Li2TaSbO6 (P4/m): finding the pressure that gives the wanted density

At which pressure does the density of Li2TaSbO6 (P4/m) reach 6.31 g/cm³, within 0.02 g/cm³? I answered this with PET-OMAD-S calculations in UPET 0.3.1. The only settings available for runs are 0, 3, 6 and 12 GPa.

I started at 12 GPa, which gives 6.51 g/cm³. The result so far is too high. Since pressure raises the density, I moved to 3 GPa, which gives 6.21 g/cm³. A straight line through the last two runs reaches the target at about 6.0 GPa. The nearest setting available is 6 GPa, which gives 6.31 g/cm³. This meets the target of 6.31 g/cm³ within the tolerance, and I stopped after three runs.